The biaxial strain in the (0001) plane at which BaTiO3 (R3m) reaches the wanted band gap

The question was which biaxial strain in the (0001) plane brings the band gap of BaTiO3 (R3m) to 2.44 eV, give or take 0.01 eV. I answered it with PBE runs in Quantum ESPRESSO. We can only run it at -2.4, -1.2, 0, +1.2 and +2.4 %.

At 0 %, the result was 2.62 eV. That was above the target, and one run can't show the direction. A second run at +1.2 % gave 2.68 eV. A straight line through the last two runs reaches the target at about -3.6 %. The nearest available setting is -2.4 %. It gave 2.44 eV. This lies within the tolerance of the target. The search took three runs.